# Which of the crystals that contain bismuth has the density of states near the Fermi level we want?

We search 10 crystals that contain bismuth for one with a density of states near the Fermi level of 0.10 states/eV per atom, allowing 0.02 states/eV per atom either way. Each candidate is calculated on its own, with LDA in GPAW. The crystal structures themselves come from an earlier relaxation with rev-vdW-DF2, a separate method.

Here is the mean atomic mass of each candidate, which is already known:

```
candidate,structure,mean atomic mass (u)
Ge2Bi2O5,P-3m1,71
HgBiS2,P3m1,118
ZnPbBiCl,P-6m2,129
GaGe2BiSe5,P3m1,91
NbBiCl,P3m1,112
TaBiTe4,P-6m2,150
Ge2BiSbSe5,P3m1,97
Bi2Te,P4/nmm,182
Ga2BiBr,P-6m2,107
AuBiH4,Cmmm,68
```

Earlier results for crystals that contain bismuth show that those with a higher mean atomic mass mostly have a higher density of states near the Fermi level. We use this to guide our choice.

1. The first candidate is HgBiS2, which gives 0.40 states/eV per atom.
2. The value is above the target. We move to a lower mean atomic mass and pick Ge2Bi2O5, with 71 u, which gives 0.09 states/eV per atom.

We have found our crystal, so the search is finished.